**Finding the biaxial strain in the (0001) plane that gives ScAlGaInO6 (R3) a chosen mean nearest-neighbour distance**

We seek the biaxial strain in the (0001) plane at which ScAlGaInO6 (R3) has a mean nearest-neighbour distance of 2.00 Å, to within 0.01 Å, and we use PBE in VASP to find it. Our calculations admit no settings other than -3, -1.5, 0, +1.5 and +3 %.

We begin at +1.5 % and obtain 1.98 Å.

So far the value is too low. Given that stretching a crystal usually moves its atoms apart, the search turns to +3 %, where the calculation yields 2.00 Å. Here the result reaches the target of 2.00 Å within the tolerance, and the search ends.